**Dependence of the density of HfTiPb2O6 (Fm-3m) on strain along [111] under uniaxial stress, with a search for a set value**

The question addressed here is at which strain along [111] under uniaxial stress the density of HfTiPb2O6 (Fm-3m) equals 9.374 g/cm³ to within 0.010 g/cm³. Calculations with SCAN in VASP are used to answer it. The available runs are restricted to the settings 0, +1.5, +3 and +4.5 %.

The initial run is made at 0 % and gives 9.495 g/cm³. As the current value is too high and stretching a crystal usually lowers its density, the search moves to +3 %. The result there is 9.368 g/cm³. The value is within the tolerance of the target, so the search stops here, after two runs in total.